### A target minimum direct gap: choosing among crystals that contain gallium

Which of 14 crystals that contain gallium has a minimum direct gap of 0.6 eV, within 0.1 eV? We calculate the minimum direct gap for one candidate at a time, with RPBE in VASP. All structures had first been relaxed with a separate method, PBEsol. Here are the candidates with their known mean atomic mass:

```
candidate           mean atomic mass (u)
GaAs (zinc blende)                  72.3
Ga6Sb3AsP2 (Pmm2)                   76.7
Al4Ga4As5P3 (Pm)                    53.4
GaAlN2 (P3m1)                       31.2
ScAlGaN3 (Imm2)                     30.6
YSc2Ga2N5 (R-3m)                    38.8
GaInN2 (P3m1)                       53.1
GaBAs2 (R3m)                        57.6
GaBP2 (P3m1)                        35.6
ScGaN2 (P3m1)                       35.7
NbGaO4 (C2/m)                       37.8
GaInO3 (C2/m)                       46.5
Sc2GaInSiO8 (Cm)                    33.1
Al3Ga2Sb5 (C2)                      82.9
```

We can use a trend from earlier results: in crystals that contain gallium, a higher mean atomic mass usually comes with a smaller minimum direct gap.

1. We start with GaAlN2. Its minimum direct gap comes out as 2.8 eV.
2. Since the value is too high, the next candidate has a higher mean atomic mass: GaAs with 72.3 u, giving 0.5 eV.

That is close enough to the target of 0.6 eV, so this crystal is the answer.